Target Fermi velocity among crystals of three elements

This page records a search among 10 crystals of three elements for a Fermi velocity of 6.3 ×10⁵ m/s, within 0.1 ×10⁵ m/s. Each candidate is calculated in turn with LDA+SOC in FLEUR. The crystal structures had been relaxed with r2SCAN before these calculations.

For each candidate, the mean atomic mass is known beforehand. These values are listed here.

```
candidate          mean atomic mass (u)
AlCu2Pt (Heusler)                    87
TaNbC2 (P4/mmm)                      74
TiNbC2 (P4/mmm)                      41
NbAlC2 (P4/mmm)                      36
HfNbC2 (P4/mmm)                      74
HfTaC2 (P4/mmm)                      96
TiTaC2 (P4/mmm)                      63
ZrNbC2 (P4/mmm)                      52
ZrAlCu2 (Heusler)                    61
AlCu2Ru (Heusler)                    64
```

The candidates were chosen with the help of a trend seen in earlier results for crystals of three elements: where the mean atomic mass is higher, the Fermi velocity is mostly higher as well.

A first calculation for AlCu2Pt yields 9.8 ×10⁵ m/s. With the result above the target, ZrNbC2 is calculated next, as its mean atomic mass of 52 u is lower. This yields 6.6 ×10⁵ m/s. The value lies above the target, and a candidate with a lower mean atomic mass is taken: TiNbC2 (41 u), which gives 6.2 ×10⁵ m/s. The target of 6.3 ×10⁵ m/s is met within the tolerance, so this crystal is the one that was looked for.